### A screen of crystals of space group P-3m1 for a chosen maximum zone-centre phonon frequency without LO shift

We have 11 crystals of space group P-3m1. We want one whose maximum zone-centre phonon frequency without LO shift is 529.6 cm⁻¹, give or take 20.0 cm⁻¹. The maximum zone-centre phonon frequency without LO shift comes from PBEsol calculations in VASP, one crystal after another. The table lists the mean nearest-neighbour distance for each candidate. These values come from earlier calculations.

```
candidate,mean nearest-neighbour distance (Å)
Ca2HN,2.4454
AgPt,2.7685
Ru3Si2,2.4188
Hf2TiSi3,2.5848
In2O3,2.1601
CaCd2Sb2,2.9314
Mg2CdBi2,2.9818
Li2MnN2,1.9373
Sn3Te2Se,3.0653
As2O3,2.1283
BaPb2As2,2.9714
```

We use a trend from earlier results. In crystals of space group P-3m1, the maximum zone-centre phonon frequency without LO shift is mostly lower when the mean nearest-neighbour distance is larger. First candidate: BaPb2As2. Result: 132.3 cm⁻¹. Since the result is too low, we choose a crystal with a smaller mean nearest-neighbour distance. This is In2O3, at 2.1601 Å. Its result is 517.7 cm⁻¹. The result is within the tolerance of the target. We have found the crystal.